## Tuning the density of AlH3 (Fd-3m) by share of Al replaced by Ga

The question is at which share of Al replaced by Ga the density of AlH3 (Fd-3m) comes to 2.2 g/cm³ to within 0.1 g/cm³. It is answered by calculations with r2SCAN in VASP 6.6.1. No setting other than 0, 25, 50, 75 and 100 % can be used in the runs.

First setting: 100 %. Result: 2.5 g/cm³. The first run used an end setting of the range and its result was too high, so only settings on one side remain. The next is 50 %, which gives 1.8 g/cm³. The last two runs, joined by a straight line, place the target at about 79 %. At 75 %, the nearest setting available, the result is 2.2 g/cm³. With 2.2 g/cm³, the run at 75 % satisfies the target, so the search stops here after three runs.

All calculations performed are summarised in the following table, in chronological order.

```
share replaced (%),density (g/cm³)
100,2.5
50,1.8
75,2.2
```